Locating a target volume per atom for Al3AsPN (Imm2) by scanning the strain along [010] under uniaxial stress

For Al3AsPN (Imm2), the strain along [010] under uniaxial stress giving a volume per atom of 17.358 Å³ within 0.008 Å³ is sought through LAK calculations in VASP. Within this study, simulations are restricted to -1, -0.5, 0, +0.5 and +1 %.

Starting from -1 %, the result is 17.317 Å³. The value so far is too low. Since stretching a crystal usually gives it more volume, the next run uses 0 % and gives 17.396 Å³. Linear estimation from the last two points suggests about -0.48 %, so -0.5 % is run next, yielding 17.357 Å³. After three runs, -0.5 % is found to give 17.357 Å³, which meets the target of 17.358 Å³.